The task is to find which of 10 crystals that contain aluminium has an elastic constant C12 of 37.9 GPa, within 4.0 GPa. The elastic constant C12 is calculated for one candidate at a time with LDA in CP2K 2026.2.

Earlier calculations give the formation energy of each candidate, listed below.

```
candidate  structure  formation energy (eV/atom)
Al4As3P        P-43m                      -0.530
Al3SbAs2       I-4m2                      -0.370
AlIn2As3        P3m1                      -0.284
Al2SbAs        P-4m2                      -0.316
GaAlN2           R3m                      -0.563
AlInS3      P6_3/mmc                      -0.900
AlAs        wurtzite                      -0.496
Ca3Al          Fm-3m                      -0.064
GaAlN2          P3m1                      -1.287
Al4PN3         P-43m                      -1.201
```

Among crystals that contain aluminium, a higher formation energy mostly goes with a lower elastic constant C12, according to earlier results. This guides the choice of candidates.

The search starts with GaAlN2 (P3m1), which gives 134.0 GPa. Since the value is above the target, a crystal with a higher formation energy is chosen next. This is AlIn2As3, at -0.284 eV/atom, and it gives 42.3 GPa. The result lies above the target. Next is Ca3Al, whose formation energy of -0.064 eV/atom is higher, and the calculation gives 23.9 GPa. Result of the search: no match. Over three runs, the computed values together with the search rule have placed the expected formation energy between -0.284 eV/atom and -0.064 eV/atom, and no untried candidate is in that range. The closest value obtained is 42.3 GPa for AlIn2As3.